Using PBE+D3(BJ) in VASP, I searched for the biaxial strain in the (0001) plane at which WSe2 (P6_3/mmc) has a strain normal to the plane of 0.372 %, with a tolerance of 0.080 %. The calculations were limited to the settings -2, -1, +1 and +2 %. Any answer therefore refers to one of these values rather than to a point in between.

A first run was made at +1 %, and the result is −0.376 %.

It is known that a crystal that is stretched in a plane usually gets thinner across it. As the result up to this point was too low, this pointed towards −1 %, which gave 0.394 %. The result is within the tolerance of the target, so the search finished after two runs.